To find a crystal with a formation energy of -0.129 eV/atom, within 0.010 eV/atom, among 10 crystals of space group Cm that contain phosphorus, we calculate the formation energy of the candidates one by one, with WC in SIESTA 5.4.2.

The following table lists the volume per atom for each candidate, taken from earlier calculations.

\begin{tabular}{lr}
\hline
candidate & volume per atom (Å³) \\
\hline
GaIn5SbAs4P & 28.244 \\
Al3Ga3As2P4 & 21.430 \\
GaInSbP & 27.363 \\
Ga5InAs5P & 23.635 \\
Al2Ga3InAs5P & 23.649 \\
Al6SbAs4P & 23.846 \\
GaInAsP & 24.568 \\
Ga4P3F3 & 17.175 \\
Al3Ga2InAs5P & 23.652 \\
AlGa7As5P3 & 22.183 \\
\hline
\end{tabular}

In earlier results for crystals of space group Cm that contain phosphorus, the volume per atom and the formation energy mostly rise together: a larger volume per atom tends to come with a higher formation energy. This informs which candidate we take.

Our first choice is Al2Ga3InAs5P. The result is -0.356 eV/atom. Since the value is too low, we pick a candidate with a larger volume per atom. That is GaInAsP, at 24.568 Å³, which yields -0.249 eV/atom. The value falls short, so we go to GaInSbP, whose volume per atom of 27.363 Å³ is larger. We obtain -0.136 eV/atom. This is the crystal we were looking for, and the search ends here.